Determination of the share of Si replaced by Ge that yields a prescribed volume per atom in Si (Ia-3)

The aim is a volume per atom of 18.579 Å³ for Si (Ia-3), with a tolerance of 0.100 Å³. The required share of Si replaced by Ge is located by a series of r2SCAN calculations in VASP. The settings considered here are restricted to 0, 12.5, 50, 87.5 and 100 %.

An initial run is made at 0 % and results in 18.322 Å³. The first calculation used the setting at one end of the range and gave a value below the target. The search was accordingly restricted to the remaining side, where 12.5 % yielded 18.613 Å³.

With this value, the target of 18.579 Å³ is met within the tolerance, so the search was ended after two runs. By interpolation between the runs, the target of exactly 18.579 Å³ is placed at about 11.0 %.